Take Ba2TiTaO6 (P4/mmm). We change its biaxial strain in the (110) plane until the mean nearest-neighbour distance is 2.1640 Å, within 0.0020 Å. The calculations are MACE-MPA-0, done in MACE 0.3.16. Nothing between the listed points is computed. The available settings are -3, -2, -1 and 0 %.

Start with 0 %. The value comes out at 2.2042 Å. Right now we are too high. From physics, stretching a crystal usually moves its atoms apart. So the next run should use -2 %. That run gives 2.1779 Å. From a straight line through the last two runs, the target sits at roughly -3.1 %. Running at -3 %, the closest option, gives 2.1633 Å. That is close enough to the target. The search took three runs.